A screen of crystals of space group Cm that contain sulfur by effective hole mass

Our aim was to find a candidate among 16 crystals of space group Cm that contain sulfur with an effective hole mass within 0.030 mₑ of 0.766 mₑ. The calculations were done one crystal at a time in VASP with rev-vdW-DF2.

We start from the band gaps of the candidates, which were calculated before:

```
candidate    band gap (eV)
In4Sb4SeS3            0.74
Sn8Te5S3              0.51
In2SeS                0.78
Al6Se5S               1.19
Ge4Te2SeS             0.41
W2Se3S                0.97
Al8Te2Se3S3           1.12
HfPtSnS6              1.10
W3Se5S                0.92
Ge6Sn2Se7S            0.59
W3Te5S                0.82
W4SeS7                0.94
In6TeSe2S3            0.32
WTeS                  0.87
Ga4Te2SeS             0.40
W3Se2S4               0.95
```

Previous results for crystals of space group Cm that contain sulfur suggest that the band gap and the effective hole mass tend to rise together: a larger band gap mostly means a larger effective hole mass. We let this guide our choice.

1. We started with W4SeS7, which gives 0.721 mₑ.
2. Since this is too low, the next candidate should have a larger band gap. We chose W2Se3S (0.97 eV) and got 0.864 mₑ.
3. Since this is too high, the next candidate should have a smaller band gap. We chose W3Se2S4 (0.95 eV) and got 0.753 mₑ.

That is close enough, so this is the one.